# Biaxial strain in the (0001) plane needed for a chosen in-plane stress in CsGeCl3 (R3m)

For CsGeCl3 (R3m), we look for the biaxial strain in the (0001) plane that brings the in-plane stress to -0.248 GPa, to within 0.020 GPa, using PBE calculations in VASP 6.6.1. For this, the options are -1.5, -0.75, +0.75 and +1.5 %, with nothing outside that list.

We start at +1.5 %, which gives 0.211 GPa. -0.75 % comes next, because the value is too high and more stretching needs more tensile stress. This run gives -0.121 GPa.

A straight line through the last two runs reaches the target at about -1.61 %. The nearest available setting is -1.5 %, which gives -0.246 GPa. That falls within tolerance, which finishes the search in three runs.